Finding a crystal with a given band gap among crystals of space group F-43m

Question: which of 9 crystals of space group F-43m has a band gap of 5.5 eV, within 0.2 eV? The band gap is calculated for one candidate at a time with PBEsol in VASP 6.6.1. Earlier calculations give the following mean nearest-neighbour distance for the candidates.

```
candidate   mean nearest-neighbour distance (Å)
MgZnCo4O8                                 1.908
BaCaZrSnO6                                2.223
ZrInFeCo                                  2.672
Cu2AuBi                                   2.831
SiCO4                                     1.405
MnFeCoGe                                  2.437
Li6PClO5                                  1.852
SrNiWPbO6                                 2.104
NaLaHfTiO6                                2.115
```

Among crystals of space group F-43m, those with a larger mean nearest-neighbour distance have mostly had a smaller band gap in earlier results. The choice follows this trend.

For Cu2AuBi, calculated first, the result is 0.0 eV. Since the value is below the target, Li6PClO5 follows, with its smaller mean nearest-neighbour distance of 1.852 Å. It gives 5.5 eV. That matches the target within tolerance. The search ends with this crystal.